Which thickness of a film with (110) faces gives GaAs (zinc blende) a minimum direct gap of 1.736 eV, to within 0.050 eV? PBEsol runs in GPAW settle this. The accessible settings are limited to 4, 10, 16 and 22 Å.

At 22 Å the first run gives 0.743 eV. Since the first run sat at one end of the range and came out too low, only the settings on the opposite side are left. 16 Å is next and gives 0.862 eV. Not far enough yet. At 10 Å, further in the same direction, the result is 1.044 eV. Since the last step fell short, the search goes on to 4 Å, which gives 1.713 eV. The target 1.736 eV is met within the tolerance, and the search ends.